Among 10 crystals of three elements, the aim is to find a crystal with an effective hole mass of 0.75 mₑ, within 0.03 mₑ. The calculations use rev-vdW-DF2 in Quantum ESPRESSO 7.5 and treat one candidate at a time.

Earlier calculations give the following band gap for each of the candidates.

\begin{tabular}{lr}
\hline
candidate & band gap (eV) \\
\hline
ZnPb3O4 (Cm) & 0.788 \\
SnPbCl4 (P2/m) & 2.171 \\
PbZrO3 (P4mm) & 2.221 \\
SnPb3Br8 (P-6m2) & 2.316 \\
WMo3S8 (Pmm2) & 0.847 \\
AlBP2 (Pmm2) & 0.487 \\
NaAgCl2 (P4/mmm) & 1.268 \\
WMoO4 (P-3m1) & 0.399 \\
GeSnO2 (Aem2) & 1.537 \\
WMoS4 (Pmma) & 0.834 \\
\hline
\end{tabular}

In earlier results for crystals of three elements, a larger effective hole mass is mostly found together with a larger band gap. This helps in picking the next candidate.

The first result is that of SnPb3Br8: 1.75 mₑ. This is too high, so a crystal with a smaller band gap is next: AlBP2, whose band gap is 0.487 eV. It gives 0.52 mₑ. According to a straight line through the last two results, a band gap of about 0.829 eV should meet the target. The closest of the remaining crystals is WMoS4, with 0.834 eV, which gives 0.75 mₑ. This matches the target of 0.75 mₑ, so the search stops with this crystal.